### Selection of crystals of space group Ama2 by mean nearest-neighbour distance

The aim is to identify, among 11 crystals of space group Ama2, a crystal whose mean nearest-neighbour distance is 2.518 Å within 0.020 Å. Calculations with PBEsol in Quantum ESPRESSO are performed on one candidate at a time. The following table lists the candidates together with their mean atomic mass, which is already known.

```
candidate    mean atomic mass (u)
SiO2                         20.0
CoCuAg2                      84.6
NbV2Pt                       97.5
MgGePb2N4                    70.9
AuBiO3                       90.8
Mn2FeSn                      71.1
Ta3CN2                       97.1
VMnBe                        38.3
SiGe                         50.4
In2PbO4                      71.5
CuAgHgGeTe4                 119.4
```

Among crystals of space group Ama2, previous calculations indicate that a higher mean atomic mass generally accompanies a larger mean nearest-neighbour distance. The search is directed accordingly.

The first candidate is In2PbO4, and its mean nearest-neighbour distance comes out at 2.072 Å. The value lies below the target. The next candidate is therefore CuAgHgGeTe4, with a higher mean atomic mass of 119.4 u, and its calculation yields 2.602 Å. Since the value exceeds the target, the search turns to a crystal with a lower mean atomic mass, namely NbV2Pt (97.5 u). The result is 2.497 Å. The search ended without a match. The results obtained and the rule that guided the search indicate that the sought crystal would have a mean atomic mass between 97.5 u and 119.4 u, yet none of the remaining candidates falls within that range. The closest result was that of NbV2Pt, at 2.497 Å.